Using PBEsol in GPAW 26.7.0, we searched for the share of Br replaced by Cl giving a Young's modulus of 56.46 GPa for CsScBr3 (cubic perovskite), to within 0.60 GPa. The search was limited to the settings for which runs were possible, namely 0, 33.3, 66.7 and 100 %.

The search began at 33.3 %, with a result of 48.22 GPa.

Too low, with no direction known from one run: the next run was at 100 % and gave 56.60 GPa.

That met the target. The final setting was 100 %, giving 56.60 GPa, after two runs.